**Which biaxial strain in the (100) plane gives Si2GeO6 (C222) the required minimum direct gap**

We search for the biaxial strain in the (100) plane that brings the minimum direct gap of Si2GeO6 (C222) to 4.25 eV within 0.03 eV, using PBEsol in VASP. The available runs cover -3, -1.5, 0, +1.5 and +3 % and no settings in between.

The first run, at 0 %, gives 4.65 eV.

Too high. Since one point does not fix the direction, a second run at -1.5 % follows and yields 4.78 eV.

The linear estimate from the last two runs puts the target near +4.6 %. We run the closest setting, +3 %, and get 4.25 eV.

The result lies within the tolerance, which ends the search after three runs.

All runs described so far appear in the table below in the order they were made.

| strain (%) | minimum direct gap (eV) |
|---|---|
| 0 | 4.65 |
| -1.5 | 4.78 |
| 3 | 4.25 |